Which of 8 crystals of space group P6_3mc has a minimum direct gap of 2.752 eV, within 0.040 eV, is determined with r2SCAN in the unnamed plane-wave code, the minimum direct gap being calculated for one candidate at a time. Relaxation of the structures had been carried out beforehand with PBE. The mean atomic mass of each candidate is already known and is listed below.

```json
[
  {"candidate": "SiSnC2", "mean atomic mass (u)": 42.70},
  {"candidate": "AlGa2N3", "mean atomic mass (u)": 34.74},
  {"candidate": "ZnS", "mean atomic mass (u)": 48.72},
  {"candidate": "ScGa2N3", "mean atomic mass (u)": 37.74},
  {"candidate": "SiC", "mean atomic mass (u)": 20.05},
  {"candidate": "Li6MgO4", "mean atomic mass (u)": 11.81},
  {"candidate": "Na6MgO4", "mean atomic mass (u)": 20.57},
  {"candidate": "Ga2InN3", "mean atomic mass (u)": 49.38}
]
```

Earlier results for crystals of space group P6_3mc show that a higher mean atomic mass mostly goes with a smaller minimum direct gap. This is used to guide the choice. The first candidate is SiC, for which a minimum direct gap of 3.282 eV is obtained. Since the target has been exceeded, AlGa2N3 is chosen for its higher mean atomic mass of 34.74 u, and it gives 2.774 eV. The crystal sought is thus found after two runs.